Among 8 crystals with the rock-salt structure, we seek one with a density of 1.6 g/cm³ within 0.2 g/cm³. The density is calculated for one candidate at a time with r2SCAN+D3(BJ) in VASP.

The table below lists the previously known mean atomic mass of each candidate.

```
candidate  mean atomic mass (u)
GaSe                      74.35
LiC                        9.48
CsH                       66.96
LiCl                      21.20
LuS                      103.52
SnC                       65.36
BaS                       84.70
LaS                       85.48
```

For crystals with the rock-salt structure, prior data suggest that the mean atomic mass and the density rise together: a higher mean atomic mass mostly coincides with a higher density. This relation is used to guide the search.

We begin with CsH, for which the density comes out as 3.5 g/cm³.

This result is too high, so a crystal with a lower mean atomic mass is chosen next: LiCl, with a mean atomic mass of 21.20 u. It gives 2.2 g/cm³.

The value lies above the target. The next candidate, LiC, has a lower mean atomic mass of 9.48 u and gives 1.7 g/cm³.

This identifies the crystal sought, and no further candidates need to be examined.